Finding the pressure that gives Be4Te3Se (P-4m2) the wanted band gap

The aim was to find the pressure at which Be4Te3Se (P-4m2) has a band gap of 2.573 eV, to within 0.020 eV, using HSE06 calculations in VASP. The available runs are restricted to 0, 2, 4 and 6 GPa, and intermediate settings were not computed.

The search began at 4 GPa, where the value is 2.453 eV. That falls short of the target. To learn which way to move, we ran a second calculation at 6 GPa, with a result of 2.382 eV.

By a linear estimate from the last two results the target lies near 0.6 GPa, so the next run was at 0 GPa, the closest available, giving 2.605 eV. Between 0 GPa and 4 GPa the value passes the target, so 2 GPa is chosen next. The result is 2.527 eV. The search ends without a match. The settings 0 GPa and 2 GPa are neighbours, and the target of 2.573 eV falls between their results, yet both miss the tolerance. The closest result, 2.605 eV, comes from 0 GPa. Interpolating linearly between the two suggests about 0.8 GPa.